Searching crystals of three elements for a target band gap

Goal: find among 16 crystals of three elements one with a band gap of 1.46 eV within 0.10 eV. Candidates are calculated one after another using PBEsol+D3(BJ) in SIESTA. The input structures had been relaxed with PBEsol first. The table lists the mean atomic mass of all candidates, known beforehand.

```
candidate  structure  mean atomic mass (u)
ZnSiN2          R-3m                  30.4
La4S3O3         P2/m                  70.0
Si2GeO6         C222                  25.0
AlGa5N6         P3m1                  38.3
ZnGeN2           R3m                  41.5
ZnCdTe2          R3m                 108.2
SrLi4N2     I4_1/amd                  20.5
MgGeO3          Pnma                  29.0
ZnSnO3           R-3                  46.4
AlGa7P8        P-4m2                  47.7
MgZn5O6           R3                  37.3
SrMgF4        P4/mmm                  31.3
AlGa2Sb3        Imm2                  88.6
InAlN2            Cm                  42.5
GeSnO4        I4_1md                  42.6
Ga3AsP2           Cm                  57.7
```

Known trend for crystals of three elements: as mean atomic mass rises, band gap mostly falls. The choice of candidates follows this.

Candidate 1 is AlGa5N6. The calculated band gap is 2.21 eV. That is too high. Next comes a crystal with a higher mean atomic mass: AlGa7P8, at 47.7 u. It gives 1.42 eV. This is the crystal that was looked for. The search ends here.